At which biaxial strain in the (0001) plane does the mean nearest-neighbour distance of Ti4AlInC2 (P-6m2) come to 2.2993 Å, within 0.0030 Å? The question was answered with PBE calculations carried out in CP2K. Runs are available at -3, -1.5, 0, +1.5 and +3 % and at no other settings, which means the setting in question can only be one of these.

At 0 %, the first value obtained is 2.3286 Å. It is known that stretching a crystal usually moves its atoms apart. With the current value too high, this pointed the search toward -1.5 %, and the run there gave 2.3146 Å. From a straight line through the last two runs, the target should be reached at about -3.1 %. The next run is therefore made at -3 %, the nearest setting available, and gives 2.2996 Å. This satisfies the tolerance, and the search is complete.